# Finding the biaxial strain in the (0001) plane that gives LuScO3 (P3m1) a target birefringence

For LuScO3 (P3m1), I need the biaxial strain in the (0001) plane that brings the birefringence to -0.041, within 0.001. The runs use PBEsol in VASP. I have no settings other than 0, +0.8, +1.6 and +2.4 % to work with.

First run, at 0 %: -0.067. I started at one end of the available settings and the value was too low. Every remaining setting lies on one side. With +1.6 % the value is -0.051. From a straight line through the last two runs: about +2.60 %. Next run at +2.4 %, the closest I can use. Result: -0.041. That meets the target of -0.041, and I end the search.